Data on WC (P-6m2): energy above the undeformed crystal versus isotropic strain

The aim here is to find the isotropic strain at which the energy above the undeformed crystal of WC (P-6m2) reaches 81 meV/atom within 6 meV/atom, using r2SCAN calculations in the unnamed plane-wave code. Runs are available at -3, -2.5, -2, -1.5, -1 and −0.5 % and at no other settings, which means the setting in question can only be one of these.

The first run, at −2 %, gives 51 meV/atom. It is known that the energy rises as the crystal is deformed further. With the current value too low, this pointed the search toward −2.5 %, and the run there gave 80 meV/atom. The result is within the tolerance of the target, which concludes the search.